Calculations with PBEsol in GPAW 26.7.0 are used to locate the biaxial strain in its plane at which C (single layer) has a mean nearest-neighbour distance of 1.3752 Å, within 0.0040 Å. Calculations are available only at -3, -1.5, 0, +1.5 and +3 %.

At 0 %, the starting point, the value is 1.4193 Å.

It is known that stretching a crystal usually moves its atoms apart. Given a result that is too high, the search continued with -3 %, which gave 1.3767 Å. The result is close enough to 1.3752 Å to lie within the tolerance, so the search stops here.